Here we look for a crystal among 9 films with (001) faces with an ionisation energy of 4.34 eV, within 0.10 eV, calculating the ionisation energy with PBEsol in VASP 6.6.1 candidate by candidate. From earlier calculations, the candidates have the following values of band gap.

| candidate | crystal structure | film | band gap (eV) |
|---|---|---|---|
| GaN(001) | – | 8 Å, Ga at the surface | 0.31 |
| TeO2(001) | P4_32_12 | 9.3 Å | 2.40 |
| KTcO4(001) | I4_1/a | 6.3 Å | 3.47 |
| CdSe2O5(001) | C2/c | 13.1 Å | 3.13 |
| Ge(001) | diamond | 12.8 Å, H-capped | 0.87 |
| NaSb(001) | P2_1/c | 11.0 Å | 0.81 |
| Si(001) | diamond | 21.7 Å, H-capped | 0.68 |
| SiSn(001) | Pmma | 12.1 Å, H-capped | 0.26 |
| Ta2O5(001) | C2/c | 13.4 Å | 2.68 |

For films with (001) faces, earlier results point to a simple pattern: the band gap and the ionisation energy tend to rise together. A larger band gap mostly means a higher ionisation energy, and the choice follows from that. The search starts with Si(001), which gives 4.76 eV. Too high. Moving to a smaller band gap, the next choice is GaN(001) (0.31 eV), which yields 4.72 eV. That is above the target. Next comes SiSn(001), with a smaller band gap of 0.26 eV, and it gives 4.37 eV. This is the crystal that was being looked for, so the search ends here.